Target mean nearest-neighbour distance for Pd (fcc): scan of biaxial strain in the (001) plane

Sought: the biaxial strain in the (001) plane at which Pd (fcc) has a mean nearest-neighbour distance of 2.750 Å, within 0.001 Å. Calculations with r2SCAN in the unnamed code. Only the settings 0, +0.75, +1.5 and +2.25 % are available for runs.

At 0 % the value is 2.764 Å. +0.75 % is tried next, as the first run, made at the outermost setting, came out too high and left settings on one side only. Result: 2.757 Å. By a straight line through the last two runs, the target lies at about +1.50 %. Run at +1.5 %, the nearest available: 2.750 Å. That matches 2.750 Å within tolerance, and the search stops here, after three runs.